We ask which of 11 crystals that contain tellurium has a density of 8.84 g/cm³, within 0.10 g/cm³. The density is calculated with PBE+D3(BJ) in GPAW, one candidate at a time. The known mean atomic mass of each candidate is shown below.

| candidate | structure | mean atomic mass (u) |
|---|---|---|
| HfTiVTe6 | P3m1 | 116 |
| BiSbTe3 | R3m | 143 |
| Bi7AsTe4 | P3m1 | 171 |
| AlAuTeS | R3m | 96 |
| Sc3AsTe5Se | Cm | 93 |
| Hf5Te3Se7 | P3m1 | 122 |
| Ga5In3TeSe7 | Cm | 86 |
| GaInTeSe | R3m | 98 |
| TaNb3Te8 | P3m1 | 123 |
| ZrHfTe2Se2 | C2/m | 114 |
| YNbTe2Se2 | P-6m2 | 99 |

The choice of candidates is guided by earlier results for crystals that contain tellurium, in which a higher mean atomic mass usually came with a higher density. The search starts with Ga5In3TeSe7, whose density is found to be 5.28 g/cm³. As the value is too low, the next candidate should have a higher mean atomic mass. For BiSbTe3, with 143 u, the calculation gives 7.33 g/cm³. Being below the target, this result leads us to Bi7AsTe4, which has a higher mean atomic mass of 171 u. The calculation returns 8.85 g/cm³. The search thus ends with this crystal, which matches the target of 8.84 g/cm³ within the tolerance. In total it took three runs.